Which of 9 crystals that contain platinum has a bulk modulus of 100.47 GPa, within 9.00 GPa? The bulk modulus is calculated with PBEsol in Quantum ESPRESSO, one candidate at a time. The table below lists the formation energy of every candidate, taken from earlier calculations.

| candidate | formation energy (eV/atom) |
|---|---|
| AgPtMo6 (Pm-3) | 0.113 |
| Be5Pt (F-43m) | -0.478 |
| LiAgPtSn (F-43m) | -0.440 |
| ZrPt (CsCl type) | -0.912 |
| PdPtS2 (I4_122) | -0.436 |
| Cs2PdPt2S4 (C2/m) | -0.796 |
| PdPt3 (Cu3Au type) | -0.025 |
| LiIn2Pt (Heusler) | -0.532 |
| NaPt2S3 (R-3m) | -0.645 |

In earlier results for crystals that contain platinum, crystals with a higher formation energy mostly show a higher bulk modulus. That is the rule used here to select candidates.

The search begins with NaPt2S3, whose bulk modulus is 40.02 GPa.

That is too low, so the next candidate should have a higher formation energy: PdPtS2, with -0.436 eV/atom. It gives 131.19 GPa.

Drawing a straight line through the last two results gives a formation energy of about -0.506 eV/atom. The closest remaining candidate is LiIn2Pt, at -0.532 eV/atom, which gives 99.37 GPa.

Here the search ends, since this is the crystal we wanted.